# The strain along [001] under uniaxial stress required for a target volume per atom of CaZrIn10Rh2 (Pmmm)

The task is to find the strain along [001] under uniaxial stress at which CaZrIn10Rh2 (Pmmm) has a volume per atom of 22.05 Å³, within 0.02 Å³, using PET-MAD-S 1.6 in UPET. Calculations are available only at the following settings: -3.6, -2.4, -1.2 and 0 %.

A first run is made at 0 %. It gives 22.33 Å³. The result is too high, and because stretching a crystal usually gives it more volume, the next setting is -2.4 %. It yields 22.06 Å³. This is within the tolerance, which ends the search after two runs.